### Exercise: searching films that contain niobium for a wanted ionisation energy

We have 13 films that contain niobium. We look for one with an ionisation energy of 4.49 eV, within 0.10 eV. Each candidate is calculated separately with PBEsol, using Quantum ESPRESSO 7.5.

The table lists the band gap for each candidate. These values come from earlier calculations.

| candidate | crystal structure | film | band gap (eV) |
|---|---|---|---|
| Li2NbSbO6(11-20) | R-3 | 7.7 Å | 2.1 |
| NbSi3C4(11-20) | P3m1 | 6.3 Å | 0.3 |
| YNbO4(001) | P2_1 | 5.3 Å | 2.3 |
| NbMnO4(100) | I-4m2 | 3.9 Å | 1.0 |
| HfNb2O6(001) | P4_2/mnm | 4.5 Å | 1.6 |
| NbGaO4(100) | I-4m2 | 3.8 Å | 4.0 |
| Cs2NbCuSe4(100) | Fddd | 5.7 Å | 0.2 |
| ScNbO4(001) | P2/c | 5.1 Å | 2.8 |
| NbCuO3(11-20) | R-3c | 7.7 Å | 0.9 |
| Li2TaNbO6(11-20) | R-3 | 7.7 Å | 2.8 |
| Nb2SeCO2(100) | P2_1 | 16.3 Å | 0.6 |
| NbNO(010) | P2_1/c | 5.0 Å | 0.9 |
| Nb2O5(100) | Pmmn | 9.5 Å | 2.0 |

For films that contain niobium, earlier results link the two properties: a larger band gap mostly comes with a higher ionisation energy. This tells us which candidate to try.

1. The first candidate is NbCuO3(11-20). Its ionisation energy comes out as 5.65 eV.
2. The value exceeds the target. Next is Cs2NbCuSe4(100), with a smaller band gap, namely 0.2 eV. The calculation gives 3.89 eV.
3. Fit a straight line to the last two results. The target then lies at a band gap of roughly 0.4 eV. So we take NbSi3C4(11-20), whose band gap is 0.3 eV. It gives 4.52 eV.

The search ends here, since this crystal is the one we looked for.